It was to be determined at which thickness of a film with (110) faces the electron affinity of MgO (rock salt) comes to 2.232 eV within 0.010 eV. Calculations were performed with VASP at the r2SCAN+rVV10 level. Structural relaxation had been performed with PBEsol before the calculations reported here. For this search, computations are limited to the settings 4.5, 8.9, 13.4 and 17.9 Å.

Initially, 4.5 Å was used, and 2.848 eV was obtained.

A value above the target was obtained in the first run, which used a setting at one end of the range. The search is therefore continued on the one remaining side, with 13.4 Å. The result is 2.254 eV.

The direction of the last step was correct, but a larger change was required. At 17.9 Å, 2.230 eV was obtained.

The target of 2.232 eV is thus met within the tolerance, and the search is ended after three runs.